At which strain along [0001] under uniaxial stress does the volume per atom of CoPtO2 (R-3m) reach 10.111 Å³, within 0.007 Å³? Calculations with PBEsol in VASP answer this. The data set covers 0, +1, +2 and +3 % and no other settings.

We start at +2 %. This gives 10.169 Å³. Because stretching a crystal usually gives it more volume, a value that is too high calls for a move to 0 %. The run with 0 % gives 10.094 Å³.

The results at 0 % and +2 % bracket the target. We run at +1 %, which lies between them, and get 10.131 Å³. The results for 0 % and +1 % lie on either side of 10.111 Å³. No setting lies between them. Neither result is within the tolerance. The best one is 0 %, which gives 10.094 Å³. A straight line gives about +0.5 % for the target.